Tuning the lattice parameter a of Ag2As2Te3S3 (Cm) through the share of Te replaced by Se

Which share of Te replaced by Se gives Ag2As2Te3S3 (Cm) a lattice parameter a of 10.4341 Å? We accept any result within 0.0400 Å. To find out, we run PBE calculations in CP2K 2026.2. Only the following settings can be chosen for a run: 0, 33.3, 66.7 and 100 %.

Let us start with 0 %. The result is 11.0107 Å. The first run sat at one end of the range of settings, and its result came out too high. That leaves settings on one side only. The next run, at 66.7 %, gives 10.4122 Å. This is within the tolerance. So the search stops here.